Biaxial strain in the (10-10) plane as a control parameter for the density of GaP (R-3m)

This section determines which biaxial strain in the (10-10) plane brings the density of GaP (R-3m) to 3.983 g/cm³ within 0.007 g/cm³, using PBE in VASP 6.6.1. Calculations are available only at -2.4, -1.6, -0.8 and 0 %.

The search starts at −1.6 %, where the result is 4.080 g/cm³. So far the value is too high. It is known that stretching a crystal usually lowers its density. The next run accordingly used 0 % and obtained 3.982 g/cm³. This satisfies the tolerance around the target 3.983 g/cm³, and the search concludes after two runs. An interpolation between the calculated points puts exactly 3.983 g/cm³ at about −0.016 %.